Finding the pressure that gives PtIr (C2/m) a chosen change in volume per atom

The question was at which pressure the change in volume per atom of PtIr (C2/m) reached −2.4 %, within 0.1 %. We answered it with PBE calculations in CP2K. The available settings were 2, 4, 6 and 8 GPa. No others could be used.

First we tried 6 GPa. That gave −1.9 %. This was too high. With one run only, the direction was unknown. A run at 8 GPa gave −2.5 %. That fell within the tolerance. No further run was needed. The runs, interpolated, put exactly −2.4 % at about 7.67 GPa.